Calculations with PBE in VASP are used to find the biaxial strain in the (11-20) plane at which the mean nearest-neighbour distance of Mn2CoNiSb2 (R3m) is 2.492 Å, within 0.002 Å. Calculations can be carried out only at -1.6, -0.8, 0, +0.8 and +1.6 %.

At −0.8 %, the first calculation yields 2.508 Å.

The current value is too high. It is known that stretching a crystal usually moves its atoms apart. The search therefore moves to −1.6 %, which yields 2.492 Å.

The target, 2.492 Å, is thus reached within the tolerance after two runs.